Which of 11 crystals of space group Fm-3m reaches a bulk modulus of 31.7 GPa, within 7.0 GPa, is settled by calculation. With PBEsol in CP2K, the candidates are treated one at a time.

Earlier calculations give the mean nearest-neighbour distance of every candidate. These values are collected in the following table.

```
candidate  mean nearest-neighbour distance (Å)
Na2TaNbO6                               2.1283
Ba2ZrTiO6                               2.1829
K2InAgBr6                               2.9303
Ba2TaGaO6                               2.1687
Ca6SiBiN2                               2.6130
Sr3Ga                                   3.6432
KLaTi2O6                                2.1079
Ca3Ga                                   3.3868
Ca6SiSnN2                               2.6119
Ba2TiRuO6                               2.1559
TaNb3                                   2.8388
```

For crystals of space group Fm-3m, previous results indicate that the mean nearest-neighbour distance and the bulk modulus tend to move in opposite directions, those with a larger mean nearest-neighbour distance mostly having a lower bulk modulus. We use this to pick candidates.

Starting with KLaTi2O6, we find a bulk modulus of 193.9 GPa. Since the value is too high, the next candidate is Ca3Ga, with a larger mean nearest-neighbour distance of 3.3868 Å. Its result is 24.8 GPa. Its result lies within the tolerance of the target, so this is the crystal sought, found after two runs.